# Volume per atom of MgZn4O5 (Imm2) as a function of strain along [010] under uniaxial stress

The strain along [010] under uniaxial stress giving MgZn4O5 (Imm2) a volume per atom of 11.893 Å³ (within 0.006 Å³) is sought. Each run uses PBEsol in VASP 6.6.1. Runs are available only at -1.2, 0, +1.2 and +2.4 %.

Start at −1.2 %. Result: 11.804 Å³. The result is too low, and stretching a crystal usually gives it more volume. That points to +1.2 %, which was run next and gives 11.877 Å³. Continue further, to +2.4 %: 11.905 Å³. Between +1.2 % and +2.4 %, which are neighbours among the available settings, the result passes 11.893 Å³, but neither run is within tolerance. Best available: +2.4 %, 11.905 Å³. Estimated crossing by linear interpolation: about +1.9 %.